**Share of Bi replaced by Sb and the lattice parameter a of ZrCoBi (half-Heusler)**

The goal is the share of Bi replaced by Sb at which ZrCoBi (half-Heusler) has a lattice parameter a of 6.14 Å, to within 0.01 Å. Runs use PBEsol in VASP 6.6.1. Runs are restricted to 0, 25, 50, 75 and 100 %, and no other settings can be requested.

We start at 50 % and obtain 6.08 Å.

The result lies below the target. To find the direction, a second run at 25 % follows, giving 6.11 Å.

A straight line through the two latest runs hits the target near 0 %, so the next run is at 0 %. It gives 6.14 Å.

This meets the target of 6.14 Å within tolerance, and the search ends after three runs in total.